## Finding a chosen degree of spin polarisation near the Fermi level among crystals of space group P-62m

The target is a degree of spin polarisation near the Fermi level of 64.1 %, within 2.0 %. There are 11 crystals of space group P-62m to choose from. Candidates are calculated one by one, using PBE in GPAW. The structures came from an earlier relaxation. That relaxation used PBEsol. The table lists the mean atomic mass of each candidate. These values are already known.

```json
[
  {"candidate": "NbCrPb", "mean atomic mass (u)": 117.37},
  {"candidate": "CrNiAs", "mean atomic mass (u)": 61.87},
  {"candidate": "TaMnSi", "mean atomic mass (u)": 87.99},
  {"candidate": "NbMnSi", "mean atomic mass (u)": 58.64},
  {"candidate": "Li6FePb2", "mean atomic mass (u)": 56.88},
  {"candidate": "PdRuSi", "mean atomic mass (u)": 78.52},
  {"candidate": "Li6CoPb2", "mean atomic mass (u)": 57.22},
  {"candidate": "MnNiP", "mean atomic mass (u)": 48.20},
  {"candidate": "CoAuAs", "mean atomic mass (u)": 110.27},
  {"candidate": "MnPdSi", "mean atomic mass (u)": 63.15},
  {"candidate": "ScV3As5", "mean atomic mass (u)": 63.60}
]
```

For crystals of space group P-62m, earlier results link two properties. When the mean atomic mass is higher, the degree of spin polarisation near the Fermi level is mostly lower. The search follows this trend.

The first candidate is NbCrPb. Its degree of spin polarisation near the Fermi level comes out at 13.7 %.

The result is below the target. A crystal with a lower mean atomic mass is needed. CrNiAs has a mean atomic mass of 61.87 u, and it gives 49.9 %.

The value falls short. So the search moves to a lower mean atomic mass. Next is MnNiP, with 48.20 u. It yields 64.7 %.

That is close enough to 64.1 %. So this crystal is the answer. It took three runs.